At what biaxial strain in the (100) plane does the volume per atom of InCu7O4 (P2/m) come to 14.698 Å³, within a tolerance of 0.010 Å³? This is settled by calculations at the PBE level in VASP 6.6.1. Calculations are, however, available only at -1.5, 0, +1.5 and +3 %, so the answer must be drawn from these settings alone.

We begin at +3 %, which gives 14.849 Å³. It is known that stretching a crystal usually gives it more volume. As the result obtained so far is too high, the search moves accordingly to +1.5 %, where the value is 14.803 Å³. On a linear estimate, the target should be met at approximately −1.9 %. The closest setting on offer is −1.5 %, and there the result is 14.668 Å³. With the target enclosed by the runs at −1.5 % and +1.5 %, the calculation is repeated at 0 %, which gives 14.738 Å³. Thus no available setting reproduces the target of 14.698 Å³ to within the tolerance. It lies between the values obtained for the adjacent settings −1.5 % and 0 %. The closer is −1.5 %, with 14.668 Å³, and interpolating in a straight line between the two gives about −0.9 %.